The biaxial strain in the (0001) plane at which the mean nearest-neighbour distance of MgZn5O6 (P3m1) reaches 2.0047 Å, within 0.0010 Å, is sought by calculations with PBE in SIESTA. The available settings are limited to -1, 0, +1 and +2 %.

At 0 %, a value of 1.9963 Å is obtained in the first run. Because stretching a crystal usually moves its atoms apart, and the value so far is too low, the search was moved to +1 %. A value of 2.0045 Å was found. This is within the tolerance, and the search ends after two runs.